**Adjusting strain along [110] under uniaxial stress to set the density of BaMnSb2 (I4/mmm)**

Objective: find the strain along [110] under uniaxial stress at which the density of BaMnSb2 (I4/mmm) reaches 5.898 g/cm³ within 0.004 g/cm³. Each run is a MACE-MPA-0 calculation in MACE. Runs are available only at the following settings: -1.5, -0.75, 0, +0.75 and +1.5 %.

The initial calculation at 0 % yields 5.879 g/cm³. Because stretching a crystal usually lowers its density, and the value obtained so far is too low, the search moves to −1.5 %. This run gives 5.921 g/cm³.

A straight line through the last two runs reaches the target at about −0.68 %. The nearest available setting is −0.75 %, which gives 5.900 g/cm³. This value lies within the tolerance around the target of 5.898 g/cm³, so the search stops here.

The following table lists the runs above in the order in which they were made.

\begin{tabular}{lr}
\hline
strain (\%) & density (g/cm³) \\
\hline
0 & 5.879 \\
-1.5 & 5.921 \\
-0.75 & 5.900 \\
\hline
\end{tabular}